Finding the shear strain between [0001] and [1-100] that gives Sn2Pb2SeS3 (R3m) a chosen band gap

Which shear strain between [0001] and [1-100] gives Sn2Pb2SeS3 (R3m) a band gap of 0.32 eV, within 0.01 eV? We answer this with r2SCAN calculations in VASP. The calculations start from crystal structures that PBE has already relaxed. Here the calculation accepts only a few settings, namely 0, +1.8, +3.6 and +5.4 %.

A first calculation at +3.6 % gives 0.39 eV. The result is above the target. To find the direction, we run at 0 % as well, and obtain 0.21 eV.

A linear estimate from the last two runs points to about +2.2 %. We run at +1.8 %, the closest setting we have, and get 0.33 eV. This is within the tolerance, so the search stops here.